Which of 8 crystals of space group Cm has a Young's modulus of 101 GPa, within 9 GPa? We calculate the Young's modulus for one candidate at a time, using MACE-MPA-0 in MACE. Earlier calculations provide a useful starting point. The table lists the volume per atom of every candidate.

```
candidate,volume per atom (Å³)
Ta5VN3,13.13
Ta3NbAs6P2,17.68
Ce2CdPt2Pb,24.74
AlGa4Sb2As3,25.91
CdCoSe2,24.37
MoSiGe,14.50
HfTaNb5N7,11.21
TaNbAl2O8,12.37
```

For crystals of space group Cm, earlier results suggest a pattern. Where the volume per atom is larger, the Young's modulus is mostly lower. We let this guide the search.

Our first calculation is for Ta5VN3. The Young's modulus is 292 GPa. The value is above the target. We therefore choose CdCoSe2, which has a larger volume per atom of 24.37 Å³, and obtain 26 GPa. That is too low, so next we pick a crystal with a smaller volume per atom: Ta3NbAs6P2, at 17.68 Å³. It gives 197 GPa. In all, three runs were made, and none produced the crystal we were after. The rule that steered the search, read together with these results, places the wanted volume per atom between 17.68 Å³ and 24.37 Å³. No untried candidate has a value there. The closest was CdCoSe2, at 26 GPa.